### A target shear modulus among crystals of four elements

We want to find, among 14 crystals of four elements, a crystal whose shear modulus is 23.0 GPa, allowing 3.0 GPa. The shear modulus is calculated for one candidate after another with SevenNet-0 in SevenNet 0.13.0. The following table lists the volume per atom for each candidate, taken from earlier calculations.

```
candidate	structure	volume per atom (Å³)
Cd4TeSeS2	Cm	29.490
CoNiAsP	P3m1	13.046
Ti3Co2PdGe3	Amm2	14.433
BaCaSn2O6	Fm-3m	14.096
BaCaRu2O6	P4/mmm	12.761
Ga3InSbAs3	Amm2	26.730
HfTi2Nb2N5	R3m	10.624
Ni2Pd2SiGe3	Pm	14.710
Ti4CrFe2Ir	R3m	13.707
In8Cu2AgAu	P422	21.913
Hf3Co4Ni2Si6	F222	13.486
ZrVIrSi2	I-4m2	15.536
Zr2HfNb2N5	Cm	11.767
CaZn6CdS8	P-42m	22.201
```

Among crystals of four elements, a larger volume per atom has mostly gone with a lower shear modulus in earlier results. We use this to decide which candidate to try. We start with HfTi2Nb2N5, which gives 92.7 GPa. That is too high, so we turn to a crystal with a larger volume per atom: Ga3InSbAs3, whose volume per atom is 26.730 Å³. It gives 20.1 GPa. This crystal satisfies the requirement, and we can stop after two runs.